Pressure as a handle on the lattice parameter c of Na2VMn3O8 (R-3m)

Here's a search for the pressure at which Na2VMn3O8 (R-3m) has a lattice parameter c of 14.64 Å (tolerance 0.01 Å). All runs are PBEsol, done in VASP. We can only run at 0, 2, 4 and 8 GPa, which means the closest match among those is the best we can report.

At 0 GPa, the first calculation comes out at 14.70 Å. The value so far is too high. Since pressure usually shortens the lattice parameters, the next setting to try is 4 GPa, which gave 14.57 Å.

The linear estimate from the last two runs is about 1.8 GPa. I used the nearest available setting, 2 GPa, and got 14.64 Å. That's within the tolerance, so the search is done.